A target maximum zone-centre phonon frequency without LO shift among crystals of space group P6/mmm

Which of 12 crystals of space group P6/mmm reaches a maximum zone-centre phonon frequency without LO shift of 691.01 cm⁻¹, within 30.00 cm⁻¹? CHGNet 0.3.0 calculations in the chgnet package test one candidate at a time.

Earlier calculations give the volume per atom of each candidate:

```
candidate  volume per atom (Å³)
NaHg2                      26.5
AlB2                        8.5
LuB2                       11.2
TiB2                        8.6
LaHg2                      27.3
HfB2                       10.0
Hf                         22.1
LaGa2                      23.8
ScB2                       10.1
NbB2                        9.4
MnB2                        7.5
LaRu3Si2                   16.9
```

The choice is guided by earlier results for crystals of space group P6/mmm: a larger volume per atom has mostly come with a lower maximum zone-centre phonon frequency without LO shift.

LuB2 comes first. Its maximum zone-centre phonon frequency without LO shift is 458.89 cm⁻¹. To go up, the next choice is MnB2, whose volume per atom of 7.5 Å³ is smaller. It gives 706.32 cm⁻¹. That matches the target of 691.01 cm⁻¹, so this is the crystal sought, found after two runs.